### Search over biaxial strain in the (001) plane for a target density in CaSn3 (Cu3Au type)

For CaSn3 (Cu3Au type), the biaxial strain in the (001) plane is adjusted until the density comes to 6.220 g/cm³, within 0.008 g/cm³. The density is calculated with r2SCAN in VASP 6.6.1. Runs are available only at -0.75, 0, +0.75 and +1.5 %.

The search starts at 0 %. The result is 6.168 g/cm³. The last result was too low. The next setting was chosen on the side indicated by a known effect. That effect is that stretching a crystal usually lowers its density. With -0.75 %, the value is 6.223 g/cm³. The target of 6.220 g/cm³ is reached within the tolerance. The search ends here after two runs.